Locating the biaxial strain in the (11-20) plane at which Ti3Co7Mo3 (R3m) attains a prescribed density

Calculations with MACE-MPA-0 in MACE 0.3.16 are used to determine the biaxial strain in the (11-20) plane at which Ti3Co7Mo3 (R3m) attains a density of 8.25 g/cm³, to within 0.01 g/cm³. Runs are possible at no settings other than -1.5, -0.75, 0, +0.75 and +1.5 %, so the question can be answered only to within the spacing of this set.

The first run, at 0 %, gives 8.38 g/cm³.

It is known that stretching a crystal usually lowers its density. With the current value too high, this fixes the side on which the search must continue, and the run with +1.5 % returned 8.25 g/cm³. With this value inside the tolerance, the search comes to an end.